**Which thickness of a film with (11-20) faces gives AlGaIn2Sb4 (P3m1) the wanted mean nearest-neighbour distance**

To find the thickness of a film with (11-20) faces that gives AlGaIn2Sb4 (P3m1) a mean nearest-neighbour distance of 2.7116 Å within 0.0009 Å, I ran MACE-MPA-0 calculations in MACE. Runs are possible only at 4.5, 6.7, 8.9 and 11.2 Å.

The first run, at 6.7 Å, gives 2.7235 Å. This is above the target, and the direction is not yet known. A second run at 8.9 Å gives 2.7308 Å. Since that step went the wrong way, the next setting is 4.5 Å, on the other side, giving 2.7122 Å. The result is within the tolerance. The search is finished after three runs.